The search described below seeks the biaxial strain in the (001) plane at which Li4Mg (C2/m) has a mean nearest-neighbour distance of 2.9139 Å, within 0.0050 Å, with every run done with PBEsol in VASP. Runs are available at -3, -1.5, 0, +1.5 and +3 % and at no other settings, which means the setting in question can only be one of these.

A first calculation at +1.5 % yields 2.8884 Å.

It is known that stretching a crystal usually moves its atoms apart. With the current value too low, this pointed the search toward +3 %, and the run there gave 2.9107 Å. This satisfies the tolerance, and the search is complete.